Take TiO2 (P6_3/mmc). We change its share of Ti replaced by Ge until the lattice parameter c is 9.60 Å, within 0.03 Å. The calculations are MACE-MPA-0, done in MACE. The catch is that runs exist for 0, 25, 50, 75 and 100 % and for nothing in between.

First try: 0 %. That gives 9.78 Å.
With the extreme setting yielding an excessive value in the first run, the remaining candidates all lie on a single side. The subsequent calculation at 50 % returns 9.45 Å.
A linear estimate from the last two points puts the target near 27 %. We run at 25 %, the closest available setting. That gives 9.58 Å.
That is close enough to the target. The search took three runs.